Which of 12 crystals that contain zinc has a band gap of 1.9 eV, within 0.1 eV? Runs with r2SCAN+D4 in the unnamed code test one candidate at a time. Known values of volume per atom from earlier calculations are given in the table for each candidate.

| candidate | volume per atom (Å³) |
|---|---|
| ZnGa2CdCu2S6 (P1) | 19.54 |
| Zn4SeS3 (P-43m) | 20.09 |
| MgZnGaAgS4 (I-4) | 21.03 |
| Mg3ZnO4 (P4/mmm) | 9.34 |
| MgZnO2 (P-3m1) | 9.43 |
| ZnS (wurtzite) | 19.37 |
| ZnCdTe2 (Pmc2_1) | 31.38 |
| Mg3ZnO4 (Pm-3m) | 9.34 |
| Mg4ZnCdSe6 (P3m1) | 25.85 |
| Zn2GaAgS4 (I-42m) | 20.25 |
| Zn5CdSe6 (P3m1) | 23.43 |
| ZnS (zinc blende) | 19.36 |

Guide for the search: in earlier results for crystals that contain zinc, the band gap is mostly smaller where the volume per atom is larger. Run 1 is for Zn4SeS3. It gives 2.4 eV. Above the target. Next candidate: Mg4ZnCdSe6, with a larger volume per atom of 25.85 Å³. Result: 2.1 eV. A straight line through the last two results puts the target at a volume per atom of about 29.69 Å³. Of the candidates left, ZnCdTe2 comes nearest with 31.38 Å³, and it gives 1.4 eV. Status after three runs: no crystal found. The wanted volume per atom lies between 25.85 Å³ and 31.38 Å³, according to the data and the search rule. No candidate left to try has a volume per atom in this window. The closest result came from Mg4ZnCdSe6 (2.1 eV).